**Which pressure brings Ti7C2N5 (C2/m) to the set density**

This search looks for the pressure that brings the density of Ti7C2N5 (C2/m) to 5.595 g/cm³, within 0.010 g/cm³, using LDA in SIESTA 5.4.2. Calculations are available at 0, 4, 8 and 12 GPa and at no other settings.

At 0 GPa the result is 5.458 g/cm³.

Current result too low, and pressure raises the density, so the search moves to 4 GPa. Result: 5.528 g/cm³.

By a straight line through the last two points, the target lies at about 7.8 GPa. The run at 8 GPa, the closest setting available, gives 5.596 g/cm³.

This is within the tolerance, so the search ends.